**Search among crystals with the Heusler structure that contain platinum for a given elastic constant C11**

Target: an elastic constant C11 of 175 GPa, within 8 GPa. Candidates: 10 crystals with the Heusler structure that contain platinum. Method: PET-OMat-S in UPET, one candidate at a time. Below is the formation energy for each candidate. These values come from earlier calculations.

```
candidate,formation energy (eV/atom)
Ti2PtMo,-0.64
LiIn2Pt,-0.51
CuAgPt2,0.09
Ti2VPt,-0.51
FeCoPt2,-0.01
NbCo2Pt,-0.16
Ti2CrPt,-0.53
Al2NiPt,-0.81
TiAl2Pt,-0.62
Ti2NbPt,-0.55
```

In earlier results for crystals with the Heusler structure that contain platinum, the formation energy and the elastic constant C11 mostly move in opposite directions. A higher formation energy points to a lower elastic constant C11. This guides the search.

The search begins with Ti2CrPt, which gives 293 GPa. Too high. We pick a candidate with a higher formation energy, NbCo2Pt (−0.16 eV/atom). The result is 179 GPa. This crystal is the match. The search took two runs.